The task is to find, among 17 crystals of space group P3m1 that contain nitrogen, a crystal with a bulk modulus of 206.6 GPa, within 6.0 GPa. Candidates are calculated one at a time with PET-OMAD-S+D3(BJ) in UPET 0.3.1.

The table lists the formation energy of the candidates, as obtained in earlier calculations.

| candidate | formation energy (eV/atom) |
|---|---|
| GaInAsN | -0.042 |
| Sc5In3N8 | -1.244 |
| Ga5In3N8 | -0.384 |
| Sc2Al3GaN6 | -1.485 |
| Mg4SiSn3N8 | -0.595 |
| Zn2NCl | -0.338 |
| Sc2AlInN4 | -1.257 |
| ZnSiN2 | -0.686 |
| Sc2AlGaN4 | -1.417 |
| Al3AsPN | -0.477 |
| Y2Al3GaN6 | -1.272 |
| ScGa5N6 | -0.843 |
| Zn2IN | -0.099 |
| Zn2BrN | -0.266 |
| YScAlN3 | -1.766 |
| Mg4Si3SnN8 | -0.897 |
| Al3In5P4N4 | -0.186 |

In earlier results for crystals of space group P3m1 that contain nitrogen, the bulk modulus is mostly lower when the formation energy is higher. This relation is used to select the next candidate. The first candidate is Sc2AlGaN4, with a calculated bulk modulus of 164.3 GPa. This is below the target, so the next candidate has a lower formation energy: YScAlN3, with a formation energy of -1.766 eV/atom. It gives 202.4 GPa. This matches the target within the tolerance, so this crystal is the one sought.